**Picking out a crystal with the right electron affinity from films with (110) faces**

We have 14 films with (110) faces, and we want to find one with an electron affinity of 1.0 eV, within 0.1 eV. The electron affinity is calculated with PBE in GPAW 26.7.0, one candidate at a time.

The table below lists the mean nearest-neighbour distance of each candidate, known from earlier calculations.

```
candidate	crystal structure	film	mean nearest-neighbour distance (Å)
LiInTe2(110)	I-42d	11.5 Å	2.76
LiI(110)	rock salt	6.4 Å	2.91
SrS(110)	rock salt	6.4 Å	2.97
TiC(110)	zinc blende	10.0 Å	2.00
ScBN2(110)	C2/m	7.8 Å	1.59
LiGaTe2(110)	I-42d	6.8 Å	2.62
AlBAs2(110)	C2/m	3.5 Å	2.02
Sr3Ca6BiSb2P3(110)	–	9 Å, Sb at the surface	2.92
BN(110)	zinc blende	12.8 Å	1.54
Zn3Se2S(110)	–	12 Å, S at the surface	2.39
CdPdO2(110)	Pmna	3.5 Å	2.02
Mg2As2O7(110)	C2/m	5.2 Å	1.77
CsKCl2(110)	–	9 Å, Cs at the surface	3.17
Li3Sb(110)	Fm-3m	9.3 Å	2.72
```

When we choose among the candidates, a pattern from earlier results helps. In films with (110) faces, those with a larger mean nearest-neighbour distance mostly have a smaller electron affinity.

First we take SrS(110), for which the electron affinity is 2.4 eV. To bring the value down, a crystal with a larger mean nearest-neighbour distance is needed. CsKCl2(110), with a mean nearest-neighbour distance of 3.17 Å, gives 1.0 eV. This lies close enough to 1.0 eV, so the search ends with this crystal after two runs.